Target: a mean nearest-neighbour distance of 2.12 Å, within 0.02 Å. Candidates: 9 crystals that contain ruthenium. Method: MACE-MPA-0 in MACE 0.3.16, one calculation per candidate. Each candidate's mean atomic mass is already available. Here they are.

| candidate | structure | mean atomic mass (u) |
|---|---|---|
| Ta2Co3PtRu2 | C2/m | 117.0 |
| Sr2RuSnO6 | C2/m | 49.1 |
| AlCo2Ru | Heusler | 61.5 |
| PdPt2RuSi2Ge2 | Pm | 99.9 |
| Co3Pd2RuSi3 | Amm2 | 63.9 |
| CoIrRuW | Pmmm | 134.0 |
| SrCaRu2O6 | Amm2 | 42.6 |
| Al3Cu4PtRu4 | Cm | 77.9 |
| Zr2RuC | P6_3/mmc | 73.9 |

Earlier results for crystals that contain ruthenium show that those with a higher mean atomic mass mostly have a larger mean nearest-neighbour distance, which helps guide the choice.

We start with Zr2RuC. Its mean nearest-neighbour distance comes out at 2.43 Å.

Above target. Next is SrCaRu2O6, chosen for its lower mean atomic mass (42.6 u), and it gives 2.11 Å.

That is a match, which ends the search after two runs.